**Finding the pressure that gives TiAlCu2 (Heusler) a chosen bulk modulus**

The question is which pressure gives TiAlCu2 (Heusler) a bulk modulus of 151.04 GPa, with a tolerance of 4.00 GPa. Runs with PET-OMAD-S in UPET 0.3.1 settle it. We can run the calculation only at 0, 4, 8 and 16 GPa.

The search opens with a run at 0 GPa. It yields 131.65 GPa.

The search begins at one end of the available settings. The result lies below the target, which points the search inward. The run with 4 GPa follows and gives 149.56 GPa.

This lies within the tolerance, and the search ends after two runs.